# Dependence of the density of AlGa2In2As5 (R3m) on strain along [1-100] under uniaxial stress

This experiment determines, with PET-MAD-S 1.6 in UPET, the strain along [1-100] under uniaxial stress at which AlGa2In2As5 (R3m) has a density within 0.01 g/cm³ of 5.16 g/cm³. No setting other than -2, -1, 0, +1 and +2 % can be used in the runs.

First setting: 0 %. Result: 5.11 g/cm³.

The current result is too low. It is known that stretching a crystal usually lowers its density, so the search moves to −2 %, where the value is 5.16 g/cm³. That lies within the tolerance, and no further runs are needed.